To find the strain along [0001] under uniaxial stress that brings the volume per atom of Si5SnC6 (P3m1) to 11.21 Å³ within 0.01 Å³, runs with MACE-MPA-0+D3(BJ) in MACE 0.3.16 are made at several settings. Runs could be performed at 0, +0.8, +1.6 and +2.4 % and at no other settings.

To begin with, a run at +2.4 % gives 11.40 Å³.

Here the value was too high, and stretching a crystal usually gives it more volume. The next setting chosen on that basis was +0.8 %, giving 11.28 Å³.

Drawing a straight line through the last two results puts the target near -0.13 %, so the next run is at 0 %, the closest setting available. It gives 11.21 Å³.

Since this is within the tolerance of the target value, the search was complete after three runs.